For Sn (diamond), which biaxial strain in the (110) plane gives a mean nearest-neighbour distance of 2.8324 Å? Within 0.0007 Å is close enough. Calculations with GFN1-xTB in tblite 0.8.0 will tell. Bear in mind that the runs are limited to 0, +0.75, +1.5 and +2.25 %.

We start at +1.5 %. The result is 2.8270 Å. So far the value is too low. Since stretching a crystal usually moves its atoms apart, the search moves to +2.25 %. The result is 2.8322 Å. This meets the target of 2.8324 Å. We stop here.